The task: find, among 11 crystals of space group I-4, one with a mean nearest-neighbour distance of 2.6182 Å, to within 0.0300 Å. Each candidate is calculated separately with PBEsol in VASP 6.6.1. Known in advance: the mean atomic mass of each candidate. Here it is:

```
candidate   mean atomic mass (u)
ZnAgPO4                       38
LiGa2CuTe4                    90
LaTiSnO6                      45
GaCdSbS4                      62
ZrHfNbAlO8                    43
CaCu2SnSe4                    75
Al2CuAgTe4                    92
LiAgB2Te4                     81
Ga4InAs5                      77
NaSrLiGeS4                    40
Al2AgAuS4                     61
```

Among crystals of space group I-4, earlier results link mean atomic mass and mean nearest-neighbour distance: those with a higher mean atomic mass mostly have a larger mean nearest-neighbour distance. This helps us pick.

1. The first candidate is GaCdSbS4. Its mean nearest-neighbour distance comes out at 2.3778 Å.
2. Below the target. Next candidate: Ga4InAs5, with a higher mean atomic mass of 77 u. Result: 2.4708 Å.
3. This is too low. So the next crystal should have a higher mean atomic mass. We take LiGa2CuTe4, with mean atomic mass 90 u. It gives 2.5928 Å.

This crystal meets the target of 2.6182 Å. The search ends after three runs.